A band gap of 2.969 eV, with a tolerance of 0.100 eV, is to be found among 10 films with (101) faces. Each candidate is calculated separately with r2SCAN+D3(BJ)-ATM in the unnamed code.

Values of mean nearest-neighbour distance known from earlier calculations are listed below for each candidate:

\begin{tabular}{lrrr}
\hline
candidate & crystal structure & film & mean nearest-neighbour distance (Å) \\
\hline
V8Au(101) & I4/mmm & 11.6 Å & 2.46 \\
GeO2(101) & rutile & 12.1 Å & 1.82 \\
SrCu2S2(101) & I4/mmm & 10.7 Å & 2.44 \\
BiVO4(101) & I4\_1/a & 4.7 Å & 1.77 \\
PdPt(101) & P4/mmm & 11.2 Å & 2.74 \\
Cu2Ag3(101) & P4/nmm & 11.2 Å & 2.63 \\
HfO2(101) & P4\_2/nmc & 14.6 Å & 2.06 \\
ZrSO(101) & P4/nmm & 9.3 Å & 2.27 \\
TiO2(101) & I4\_1/amd & 10.5 Å & 1.86 \\
V5S4(101) & I4/m & 8.8 Å & 2.30 \\
\hline
\end{tabular}

Earlier results for films with (101) faces indicate that those with a larger mean nearest-neighbour distance mostly have a smaller band gap, and the choice was guided by this.

BiVO4(101) was calculated first and gives 3.489 eV.

Too high a value is obtained, so the search moves to a larger mean nearest-neighbour distance. TiO2(101), at 1.86 Å, gives 2.932 eV.

With the target of 2.969 eV matched within tolerance, the search ends at this crystal after two runs.